**A search of crystals that contain nickel for a chosen formation energy**

Which of 14 crystals that contain nickel comes to a formation energy of -1.469 eV/atom, give or take 0.040 eV/atom? To find out, r2SCAN calculations in the unnamed code are run for one candidate at a time.

What is known beforehand is the mean atomic mass of each candidate, as given below.

\begin{tabular}{lr}
\hline
candidate & mean atomic mass (u) \\
\hline
NiRu3SiGe (Pmn2\_1) & 77.10 \\
Ni3PtSi3Ge (Pm) & 66.01 \\
Ni2Ge (P-62m) & 63.34 \\
YNi2Si2 (I4/mmm) & 52.49 \\
NiAuF6 (P-3) & 46.21 \\
CoNiPt4 (P4/nmm) & 149.66 \\
Ni3Pd3Sn2 (Pmm2) & 91.59 \\
Al4Ni3Ru (Im-3m) & 48.13 \\
CoNiGe4 (R-3m) & 68.02 \\
NiRu (R-3m) & 79.88 \\
Ni3Sn3Bi (Cm) & 105.88 \\
Ti2Al2NiCu2Pt (P-4m2) & 66.32 \\
NiCuRu (P3m1) & 74.44 \\
Nb2NiSi2 (Immm) & 60.14 \\
\hline
\end{tabular}

Among crystals that contain nickel, a higher mean atomic mass has generally gone together with a higher formation energy in earlier results, which helps to decide which candidate to try.

The crystal NiRu comes first, and its formation energy turns out to be 0.195 eV/atom.

As the result is too high, the search moves to a lower mean atomic mass and takes NiAuF6 (46.21 u), which comes out at -1.482 eV/atom.

This result lies within the tolerance, and the crystal is the one sought.